This section seeks the biaxial strain in the (001) plane that brings the maximum zone-centre phonon frequency without LO shift of ScAl2InO6 (P2_1/c) to 772.55 cm⁻¹ within 0.70 cm⁻¹, using a series of PBE calculations in the unnamed code. The set of settings at which calculations were possible is limited to -1, -0.5, 0, +0.5 and +1 %.

The first calculation, at 0 %, gives 768.83 cm⁻¹. The value lies below the target. To establish the direction in which to proceed, a second run is made at +1 %, with the result 762.33 cm⁻¹. Drawing a straight line through the two most recent results suggests about −0.57 %. The run is therefore made at −0.5 %, the nearest available setting, and yields 772.18 cm⁻¹. This lies within the tolerance around the target of 772.55 cm⁻¹, and the search ends after three runs.